Which biaxial strain in the (010) plane gives Ta2W3 (Fmmm) the wanted mean nearest-neighbour distance

We searched for the biaxial strain in the (010) plane that gave Ta2W3 (Fmmm) a mean nearest-neighbour distance of 2.7502 Å, within 0.0020 Å. The calculations used PBEsol in VASP. We could run the calculations at -1.2, 0, +1.2 and +2.4 % and at no other settings.

The search began at 0 %, which gave 2.7411 Å. Stretching a crystal usually moves its atoms apart. The value so far was too low, so this fixed the side to search. We ran +1.2 % and obtained 2.7500 Å. With 2.7500 Å at +1.2 %, the target was met. In total we made two runs.